For TiCo6Ge6 (P6/mmm), I look for the biaxial strain in the (0001) plane that brings the density to 8.80 g/cm³, with a tolerance of 0.04 g/cm³. Each run is a PBEsol calculation in GPAW. The settings at which I am able to carry out runs are -4.5, -3, -1.5 and 0 %.

I start with a run at 0 % and obtain 8.53 g/cm³.

My result is too low at this point. Since stretching a crystal usually lowers its density, the next setting should be -1.5 %. It gives 8.72 g/cm³.

Going in the same direction, I try -3 % next, since the last step did not go far enough. It gives 8.91 g/cm³.

Between the neighbouring settings -3 % and -1.5 % the result passes 8.80 g/cm³, but neither of them comes within the tolerance. Of the two, -1.5 % is closer, giving 8.72 g/cm³. If I draw a straight line between them, it meets the target at roughly -2.1 %.

For reference, here are all the runs from this section, in the order I carried them out.

| strain (%) | density (g/cm³) |
|---|---|
| 0 | 8.53 |
| -1.5 | 8.72 |
| -3 | 8.91 |